**Searching among crystals of space group P31m for a given elastic constant C11**

Among 13 crystals of space group P31m, we look for one whose elastic constant C11 comes to 176.7 GPa, allowing 20.0 GPa. The elastic constant C11 is obtained with PET-OMat-S in UPET, candidate by candidate.

As a starting point, the mean nearest-neighbour distance of each candidate is taken from earlier calculations and shown in the table.

| candidate | mean nearest-neighbour distance (Å) |
|---|---|
| Ta2WMo3C3N3 | 2.1732 |
| Ta2Nb3WC3N3 | 2.1963 |
| Zn6Te3SeS2 | 2.4664 |
| In5BN6 | 1.9261 |
| Zn3Cd3TeSe3S2 | 2.4946 |
| Al6AsP2N3 | 2.0460 |
| Sc3Al2InN6 | 1.9930 |
| Al2Ga3InN6 | 1.9472 |
| Al3GaB2P6 | 2.1521 |
| Ga3InSb2N6 | 2.0342 |
| AlGa2In3P6 | 2.4321 |
| AlGa2In3As6 | 2.5377 |
| AlGa2In3Sb6 | 2.7463 |

Within crystals of space group P31m, earlier results show the elastic constant C11 mostly falling as the mean nearest-neighbour distance rises, so that a larger mean nearest-neighbour distance points to a lower elastic constant C11. This guides the selection. We begin with Sc3Al2InN6, which gives 246.0 GPa. Above the target as it is, this result calls for a crystal with a larger mean nearest-neighbour distance. The choice falls on Al3GaB2P6, with 2.1521 Å, which gives 177.8 GPa. That matches the target of 176.7 GPa within the tolerance, so this is the crystal that was looked for.